The aim of this numerical experiment is to find the biaxial strain in the (10-10) plane at which the density of TaNbCN (R3m) reaches 11.096 g/cm³, within 0.030 g/cm³, using PET-OMat-S calculations in UPET 0.3.1. Within the present set of calculations, the setting can take only the values -2, -1, 0, +1 and +2 %, and values in between are not accessible.

The first run, at +2 %, gives 10.811 g/cm³.

As the current result is too low and stretching a crystal usually lowers its density, the search continues on the side this indicates, with +1 %. That run gives 10.947 g/cm³.

A straight line through the last two runs reaches the target at about −0.1 %. The nearest available setting is 0 %, and there the calculation gives 11.079 g/cm³.

Since this falls inside the tolerance, the search ends, after three runs in total.